The question is at which biaxial strain in the (0001) plane the mean nearest-neighbour distance of NbWMo (P3m1) reaches 2.694 Å, within 0.003 Å. I answered it with SCAN calculations in VASP 6.6.1. I can only run it at -3, -2, -1 and 0 %.

The first run, at 0 %, gives 2.754 Å. The current value is too high. The relevant fact here is that stretching a crystal usually moves its atoms apart. Following it, the next setting is −1 %. That run gives 2.733 Å. A linear estimate through the last two runs points to about −2.9 %. −3 % is the nearest setting available, and it gives 2.694 Å. That result meets the target within the tolerance. No further runs are needed.

For reference, this is the full list of runs in order.

| strain (%) | mean nearest-neighbour distance (Å) |
|---|---|
| 0 | 2.754 |
| −1 | 2.733 |
| −3 | 2.694 |